For ZrTi9Ge6 (Amm2), we search for the pressure that brings the mean nearest-neighbour distance to 2.5375 Å, accepting any result within 0.0020 Å. All runs use PBEsol in GPAW. Runs are available at 0, 3, 6 and 9 GPa and at no other settings.

A first calculation at 0 GPa returns 2.5812 Å. The value obtained so far is too high. Since pressure usually brings the atoms closer together, the next run uses 3 GPa, which gives 2.5652 Å. The linear estimate from the last two runs is about 8.2 GPa. The nearest setting we can use is 9 GPa, and it gives 2.5370 Å. The result is close enough to the target of 2.5375 Å, and no further runs are needed.